We determine the share of Sb replaced by P at which the mean nearest-neighbour distance of Sr5Sb3O12 (P-1) reaches 2.0952 Å to within 0.0200 Å, using PBE calculations performed with VASP. In the present work, only the settings 0, 33.3, 66.7 and 100 % were accessible to calculation.

We begin at 100 %, which gives 1.9092 Å. A result that is too low at the outermost setting leaves only one direction open. The subsequent run therefore used 33.3 %, for which the value was 2.0302 Å. The last step went in the right direction but not far enough, so the next run is made further on, at 0 %. It gives 2.1475 Å. With the target of 2.0952 Å falling between the results for 0 % and 33.3 %, and no further setting available between them, the search ends without a result inside the tolerance. The nearest value, 2.1475 Å, is obtained for 0 %. By linear interpolation, the target would correspond to approximately 15 %.